Calculations with PW91 in FLEUR are used to find, among 10 crystals of space group P-3m1, one whose maximum atomic spin moment is 1.1 μB within 0.1 μB. Candidates are taken one at a time. Before these calculations, the crystal structures were relaxed with PBE.

For each candidate, the density of states near the Fermi level is already known from previous calculations and is tabulated below.

| candidate | DOS within 0.2 eV of the Fermi level (states/eV per atom) |
|---|---|
| Co3Ni2Cu | 1.09 |
| FeCo2 | 0.98 |
| Co3Ni2Ag | 1.18 |
| FePt2 | 0.79 |
| Co2NiRu3 | 1.36 |
| Ti2CrCN2 | 0.30 |
| FePd2 | 0.80 |
| Fe3Co2Ni | 1.24 |
| Mn3Co2Ni | 0.72 |
| Co3Ni2Pd | 1.18 |

In earlier results for crystals of space group P-3m1, a smaller maximum atomic spin moment was mostly found where the density of states near the Fermi level was higher. This relation, limited to crystals of space group P-3m1, is used to select candidates.

Beginning with Co3Ni2Ag, the result is 1.8 μB. The result is above the target, which points to a crystal with a higher density of states near the Fermi level. Co2NiRu3, whose density of states near the Fermi level is 1.36 states/eV per atom, gives 1.1 μB. This crystal matches the target within the tolerance and is the one sought.